The aim is to find the biaxial strain in its plane that brings the minimum direct gap of La2GeBr2 (single layer) to 1.07 eV within 0.01 eV, using HSE06@PBE calculations performed in GPAW 26.7.0. The crystal structures had been relaxed beforehand with r2SCAN. The available runs are restricted to the settings 0, +0.8, +1.6 and +2.4 %.

The first run, at +0.8 %, gives 0.96 eV. The result lies below the target. To establish the direction, a second calculation is carried out at +2.4 %, which yields 1.09 eV.

The target is bracketed by the runs at +0.8 % and +2.4 %. The next run, at +1.6 %, gives 1.03 eV. No available setting reproduces the target of 1.07 eV within the tolerance. It lies between the results for the neighbouring settings +1.6 % and +2.4 %, of which +2.4 % is closer, with 1.09 eV. Linear interpolation between the two gives about +2.13 %.